Finding a crystal with a given band gap among crystals of space group Pmn2_1

Suppose we want a crystal with a band gap of 1.3 eV, give or take 0.2 eV, among 13 crystals of space group Pmn2_1. We calculate the band gap of the candidates one by one with r2SCAN, using the unnamed plane-wave code. The mean atomic mass is already known for every candidate and is listed in the table below.

<table>
<tr><th>candidate</th><th>mean atomic mass (u)</th></tr>
<tr><td>AlNi2As</td><td>54.8</td></tr>
<tr><td>AlHO2</td><td>15.0</td></tr>
<tr><td>CdCu2SiS4</td><td>49.5</td></tr>
<tr><td>InHO2</td><td>37.0</td></tr>
<tr><td>GaHO2</td><td>25.7</td></tr>
<tr><td>ScTiO3</td><td>28.2</td></tr>
<tr><td>CsRbPb2Cl6</td><td>84.5</td></tr>
<tr><td>CoNiSiGe</td><td>54.6</td></tr>
<tr><td>NiAg2GeSe4</td><td>82.9</td></tr>
<tr><td>Si2GeC</td><td>35.2</td></tr>
<tr><td>ZrTiO4</td><td>33.8</td></tr>
<tr><td>GaNiPdAs</td><td>77.4</td></tr>
<tr><td>TiWN</td><td>81.9</td></tr>
</table>

Our choice was guided by earlier results for crystals of space group Pmn2_1, which show that those with a higher mean atomic mass mostly have a smaller band gap. We start with AlNi2As. Its band gap is 0.0 eV. That is too low. The next candidate should have a lower mean atomic mass, so we choose InHO2, with 37.0 u, and obtain 2.5 eV. The last two results define a straight line, which meets the target at a mean atomic mass of about 45.5 u. Of the remaining candidates, CdCu2SiS4 with 49.5 u is nearest to this, and it gives 1.4 eV. This is the crystal we were looking for, so the search ends here after three runs.